## Which of the crystals that contain yttrium has the wanted density

Which of 12 crystals that contain yttrium has a density of 5.965 g/cm³, within 0.100 g/cm³? The density is calculated for one candidate at a time, with PBEsol in VASP.

For every candidate, the mean atomic mass is known in advance:

| candidate | mean atomic mass (u) |
|---|---|
| Y2Sc5AlN8 (C222) | 34 |
| DyYN2 (P4/mmm) | 70 |
| Y2Ti2O7 (C2/m) | 35 |
| YSc2AlN4 (P1) | 33 |
| YSc2AlN4 (Cccm) | 33 |
| YSc2AlN4 (P4/mmm) | 33 |
| YNbC2 (R-3m) | 51 |
| YGaO3 (P6_3/mmc) | 41 |
| YCu2Ge2 (I4/mmm) | 72 |
| YTaSe4 (P2/c) | 98 |
| LuY2ScO6 (I-42m) | 49 |
| Y2Sc2InN5 (Immm) | 45 |

A rule from earlier results applies to crystals that contain yttrium. Those with a higher mean atomic mass mostly have a higher density. So the mean atomic mass guides the choice.

We start with YSc2AlN4 (P4/mmm). The result is 4.721 g/cm³.

The value is below the target. Next is YNbC2, with a higher mean atomic mass of 51 u. It gives 6.634 g/cm³.

Draw a straight line through the last two results. It reaches the target near a mean atomic mass of 45 u. The closest remaining candidate is Y2Sc2InN5 (45 u), which gives 5.885 g/cm³.

Close enough. This is the crystal with a result near 5.965 g/cm³, and no more candidates are needed.